Which of 10 crystals of three elements has an effective electron mass of 0.41 mₑ, within 0.01 mₑ? The effective electron mass is calculated with PBEsol in GPAW, one candidate at a time. From previous calculations, the band gap of each candidate is as follows.

<table>
<tr><th>candidate</th><th>band gap (eV)</th></tr>
<tr><td>K5NaSb2 (P3m1)</td><td>0.37</td></tr>
<tr><td>ZnCdSe2 (R3m)</td><td>0.63</td></tr>
<tr><td>RbLiSe2 (P6_3/mmc)</td><td>0.88</td></tr>
<tr><td>AlGa2As3 (Cc)</td><td>0.89</td></tr>
<tr><td>RbInH4 (I-4m2)</td><td>3.18</td></tr>
<tr><td>HfSn3O8 (C222)</td><td>2.46</td></tr>
<tr><td>AlGa2As3 (Pm)</td><td>0.78</td></tr>
<tr><td>KZnAs (P-6m2)</td><td>0.31</td></tr>
<tr><td>KNa2Cl3 (Immm)</td><td>4.92</td></tr>
<tr><td>LiSbTe2 (R-3m)</td><td>0.67</td></tr>
</table>

Earlier results for crystals of three elements show that those with a larger band gap mostly have a larger effective electron mass. Used this to choose the next candidate.

1. First candidate: AlGa2As3 (Cc), effective electron mass 0.05 mₑ.
2. Too low, so next a crystal with a larger band gap: RbInH4 (band gap 3.18 eV), which gives 0.39 mₑ.
3. Result below target. Next candidate KNa2Cl3, whose band gap of 4.92 eV is larger. It gives 0.41 mₑ.

This is the crystal sought (target 0.41 mₑ). Search stopped after three runs.